Which of 11 crystals that contain arsenic has an effective electron mass of 1.707 mₑ, within 0.040 mₑ, is determined by calculating the effective electron mass of one candidate at a time with r2SCAN in GPAW 26.7.0. The band gap of each candidate is known from earlier calculations and is listed below.

| candidate | structure | band gap (eV) |
|---|---|---|
| Ga6As5P | P3m1 | 1.111 |
| Y3AgAs2Te2 | P-4m2 | 1.296 |
| Al5InAs5P | Pm | 1.516 |
| TiRhAs | half-Heusler | 1.039 |
| Ag3AsS3 | R3c | 1.316 |
| GaB2Sb2As | Imm2 | 0.603 |
| Cd2Sn2AsP3 | C2 | 0.559 |
| NaAsCO | R3m | 3.216 |
| IrAs2 | P2_1/c | 0.890 |
| ScAlAs2 | P3m1 | 1.865 |
| Cs3Bi2AsF18 | P-3 | 3.753 |

Earlier results show that for crystals that contain arsenic the effective electron mass is mostly larger when the band gap is larger. The choice of candidates follows this trend.

The first calculation, for Al5InAs5P, gives 0.317 mₑ. As the result lies below the target, NaAsCO is chosen next for its larger band gap of 3.216 eV. It yields 0.656 mₑ. Since the value falls short of the target, the search moves to a larger band gap and takes Cs3Bi2AsF18 (3.753 eV). Its result is 1.715 mₑ. This lies within the tolerance, which identifies this crystal as the one sought.